We sought, among 8 crystals of space group C2, a crystal with a longitudinal speed of sound of 2.3 km/s, within 0.1 km/s. The longitudinal speed of sound was calculated for one candidate at a time with MACE-MPA-0 in MACE.

Earlier calculations provide the mean nearest-neighbour distance for every candidate. These values are collected in the following table.

```
candidate     mean nearest-neighbour distance (Å)
LuYSi2O7                                     1.75
MgZn3Cd2O6                                   2.04
GaIn10Sn                                     3.27
Ge7Sn5                                       2.62
Al3As2PO12                                   1.67
Mg2Ge2AsP3                                   2.41
Zr6NbGeO16                                   1.99
ZnAg2SiSe2S2                                 2.33
```

For crystals of space group C2, earlier calculations indicate that the longitudinal speed of sound is mostly lower where the mean nearest-neighbour distance is larger. This relation informed the order in which candidates were examined. For Zr6NbGeO16, taken first, the result is 6.5 km/s. This is too high, so a crystal with a larger mean nearest-neighbour distance was chosen next: Ge7Sn5, with a mean nearest-neighbour distance of 2.62 Å. It gives 3.2 km/s. Since the result is too high, a candidate with a larger mean nearest-neighbour distance was selected, namely GaIn10Sn (3.27 Å), which gives 2.3 km/s. This crystal is therefore the one sought, and the search ends here.